The task is to find, among 13 crystals of four elements, one whose Young's modulus is 212 GPa within 7 GPa. The Young's modulus comes from SevenNet-0+D3(BJ) calculations in SevenNet 0.13.0, run for one candidate at a time.

Earlier calculations give the mean nearest-neighbour distance for every candidate, listed below.

| candidate | structure | mean nearest-neighbour distance (Å) |
|---|---|---|
| ZrHfGe2O8 | I-4m2 | 1.82 |
| LaZnPO | P4/nmm | 2.43 |
| InSb3Te5Se | Pm | 2.96 |
| Al6Sb3As2P | P31m | 2.45 |
| BaZrI2O2 | P4mm | 2.62 |
| Al2GaIn4P7 | R3m | 2.43 |
| BaSrTl4O4 | P2/m | 2.59 |
| Bi2Sb2Te5Se | C2/m | 3.03 |
| InSbTe2S | R3m | 2.86 |
| LaYZr2O7 | Imma | 2.16 |
| AlInCdO4 | R3m | 2.01 |
| Y2TaNbO8 | P2 | 1.99 |
| LaY2ScO6 | R3 | 2.20 |

For crystals of four elements, earlier results link a larger mean nearest-neighbour distance to a lower Young's modulus in most cases. This is used to pick the next candidate.

The first candidate is InSbTe2S, with a Young's modulus of 21 GPa. The last result lies below the target. Going to a smaller mean nearest-neighbour distance, the choice is ZrHfGe2O8 with 1.82 Å, giving 214 GPa. With this result inside the tolerance, the search is complete after two runs.